The 8 crystals that contain nitrogen considered here are calculated one at a time with PBE in VASP, until one gives a mean nearest-neighbour distance of 2.203 Å within 0.010 Å. For all candidates the mean atomic mass is available in advance:

| candidate | mean atomic mass (u) |
|---|---|
| Sc2InN3 (I-4m2) | 41.13 |
| MgZnSiGeN4 (P1) | 30.80 |
| Al3GaAs2N6 (P3m1) | 32.05 |
| Zr3Nb3C2N4 (P4mm) | 52.70 |
| Nb2MoN3 (P-3m1) | 53.96 |
| ZrSi3N4 (R-3m) | 28.94 |
| YSc2AlIn2N6 (Cm) | 43.29 |
| Hf3NbN4 (R-3m) | 85.55 |

Within crystals that contain nitrogen, earlier work shows that a larger mean nearest-neighbour distance is mostly found together with a higher mean atomic mass, and candidates are chosen accordingly. The first calculation, for ZrSi3N4, yields 1.991 Å. With the result below the target, Nb2MoN3 follows, having a mean atomic mass of 53.96 u, which is higher. Its result is 2.190 Å. The value lies below the target, so Hf3NbN4, whose mean atomic mass of 85.55 u is higher, is calculated next, giving 2.243 Å. Outcome: no match found. The results gathered, taken together with the rule that steered the search, place the mean atomic mass of the wanted crystal between 53.96 u and 85.55 u. No remaining candidate has a mean atomic mass in that interval. Closest result: Nb2MoN3, with 2.190 Å.